## Screening crystals that contain caesium by their density

In this example we search among 12 crystals that contain caesium. The goal is a density of 4.178 g/cm³, within 0.060 g/cm³. We run r2SCAN calculations in GPAW, one candidate after another.

We already know the mean atomic mass of each candidate. They are shown in the table below.

```
candidate,mean atomic mass (u)
CsRbPdCl6 (F-43m),60
Cs2AuSbCl6 (Fm-3m),80
Cs2SnPbBr4Cl2 (I4/mmm),98
CsKAu2 (P4/mmm),141
CsClO4 (F-43m),39
Cs2SnI6 (Fm-3m),127
Cs2LiLuCl6 (Fm-3m),66
Cs2NaAlH6 (Fm-3m),32
Cs3InBr6 (Fm-3m),99
Cs3As (P6_3/mmc),118
Cs4SnPb3Br12 (Im-3m),112
CsNaHI (P4mm),71
```

The mean atomic mass is a good guide here. For crystals that contain caesium, earlier results show that a higher mean atomic mass mostly means a higher density. We choose candidates with this in mind. The first candidate is Cs2SnI6. Its density comes out as 4.581 g/cm³. This result is too high. So we pick a crystal with a lower mean atomic mass. We choose Cs3As, whose mean atomic mass is 118 u. It gives 4.156 g/cm³. Here we have found the crystal we were looking for. No more candidates need checking.